# Control of lattice parameter a in Sr2HfSnO6 (P4/mmm) by pressure

This section searches for the pressure that gives Sr2HfSnO6 (P4/mmm) a lattice parameter a of 4.095 Å, with a tolerance of 0.002 Å. All runs use PBE, as implemented in VASP. The available settings are limited to 0, 1.5, 3 and 4.5 GPa.

The first run, at 1.5 GPa, gives 4.121 Å. So far the value is too high. The next setting, 3 GPa, is chosen on the side indicated by the fact that pressure usually shortens the lattice parameters, and it gives 4.109 Å.

A linear estimate from the last two runs places the target near 4.7 GPa. The closest setting that can be run is 4.5 GPa, and it gives 4.096 Å. This run is within the tolerance, and the search concludes after three runs.